Searching crystals that contain germanium for a target volume per atom

Which of these 12 crystals that contain germanium comes to a volume per atom of 39.6 Å³, within 0.7 Å³? Each is calculated in turn with PBE using the unnamed code.

Each candidate's mean atomic mass is already available, as listed here.

| candidate | mean atomic mass (u) |
|---|---|
| Mg4Ge3N (P-3m1) | 41.14 |
| MoGe2 (I4/mmm) | 80.40 |
| Ga2Ge2O3 (P-3m1) | 47.53 |
| AlGeSbH2 (P2/m) | 44.68 |
| Ca3Ge (Cu3Au type) | 48.22 |
| Ge6N (F-43m) | 64.26 |
| GeSnTe3 (P6/mmm) | 114.83 |
| MgGeSb2 (P-4m2) | 85.11 |
| GeCl2 (P6mm) | 47.84 |
| Si7Ge (Amm2) | 33.65 |
| Ge5As (R-3m) | 73.01 |
| Ge2F3 (R-3m) | 40.45 |

For crystals that contain germanium, previous calculations show a trend: the mean atomic mass and the volume per atom mostly rise together. A higher mean atomic mass therefore suggests a larger volume per atom.

We begin with MoGe2. Its volume per atom comes out as 15.4 Å³.

The result is below the target. We turn to GeSnTe3, whose mean atomic mass is higher at 114.83 u, and obtain 39.2 Å³.

With a value this close to the target of 39.6 Å³, this crystal is the answer, found after two runs.